### Search for the share of Cd replaced by Hg that gives CdSe (wurtzite) a target mean nearest-neighbour distance

The question is at which share of Cd replaced by Hg the mean nearest-neighbour distance of CdSe (wurtzite) reaches 2.6645 Å, within 0.0010 Å. Calculations with r2SCAN in the unnamed plane-wave code answer it. Calculations can be performed at 0, 25, 50, 75 and 100 % and at no other setting.

The first setting is 0 %. It yields 2.6552 Å. Step one took the extreme setting. The value came out too low. This leaves settings on a single side. 50 % is chosen next. The result is 2.6612 Å. A straight line through the last two runs reaches the target at about 77 %. The nearest available setting is 75 %. It gives 2.6676 Å. The settings 50 % and 75 % are neighbours in the range. The target of 2.6645 Å lies between their results. Neither result is within the tolerance. The closer one is 75 %, with 2.6676 Å. A straight line between the two results reaches the target at about 63 %.